### Finding the biaxial strain in the (0001) plane at which Mg3ZnO4 (R-3m) reaches a wanted band gap

This search targets a band gap of 3.21 eV (within 0.01 eV) for Mg3ZnO4 (R-3m), varying the biaxial strain in the (0001) plane. All runs use PBE in FLEUR. Runs can be performed at -3, -2, -1 and 0 %, but not at any intermediate setting.

Starting at 0 %, we obtain 3.14 eV.

Our first choice was an extreme setting, and its result was too low. All remaining candidates therefore lie on one side, and -1 % comes next, with a result of 3.21 eV. This matches the target of 3.21 eV within the tolerance, so the search ends.